Here we go through 11 crystals of four elements, calculating the maximum zone-centre phonon frequency without LO shift of one at a time with PET-OMat-S in UPET, until one reaches 299.25 cm⁻¹ within 20.00 cm⁻¹.

For guidance, the table below gives the known mean atomic mass of each candidate.

```
candidate          mean atomic mass (u)
ZrVMoN3 (Imm2)                       47
NaMnFeO4 (Imma)                      28
Li2CoCuO4 (I-4m2)                    25
Ti3V3C2N4 (C2/m)                     31
ZrSi5SnC5 (Cm)                       34
MgPb2SeS2 (Imm2)                     97
Mg2ZnCdSe4 (P3m1)                    68
YInBN3 (I4mm)                        43
LaSc2FeO6 (R3)                       38
Cd2Pb3Se2S3 (R3m)                   110
V2CuAuS4 (P-6m2)                     61
```

The choice is guided by a trend seen in earlier results for crystals of four elements: a higher mean atomic mass mostly means a lower maximum zone-centre phonon frequency without LO shift.

For ZrSi5SnC5, the first candidate, the maximum zone-centre phonon frequency without LO shift is 827.95 cm⁻¹. The result is above the target. Next is MgPb2SeS2, with a higher mean atomic mass of 97 u, which gives 233.81 cm⁻¹. The result is below the target. Next is V2CuAuS4, with a lower mean atomic mass of 61 u, which gives 478.53 cm⁻¹. We need a lower value, so we choose Mg2ZnCdSe4 with its higher mean atomic mass of 68 u. It gives 307.00 cm⁻¹. The search ends here, since this crystal is the one sought.